Target: a volume per atom of 23.47 Å³ for Mg3Pb5SeS7 (R3m), within 0.03 Å³, to be reached by adjusting the biaxial strain in the (0001) plane. Runs use r2SCAN in VASP. Calculations are available at -0.8, 0, +0.8 and +1.6 % and at no other settings.

A first calculation at +0.8 % yields 23.71 Å³. Stretching a crystal usually gives it more volume. With the current value too high, that points to 0 %, which gives 23.49 Å³. This is within the tolerance, so the search ends.